Density of ZrN (rock salt) as a function of biaxial strain in the (110) plane

The target is a density of 7.000 g/cm³ for ZrN (rock salt), within 0.020 g/cm³. I varied the biaxial strain in the (110) plane and calculated each setting with SevenNet-l3i5 in SevenNet 0.13.0. The settings available to me are 0, +1.5, +3 and +4.5 %, and nothing in between.

I started at 0 %. That gives 7.113 g/cm³.

The current value is too high. The relevant fact here is that stretching a crystal usually lowers its density. Following it, the next setting is +3 %. That run gives 6.865 g/cm³.

From the last two runs, a linear estimate gives about +1.4 %. The closest available choice is +1.5 %. The result there is 6.989 g/cm³.

This one is within the tolerance. The search is finished.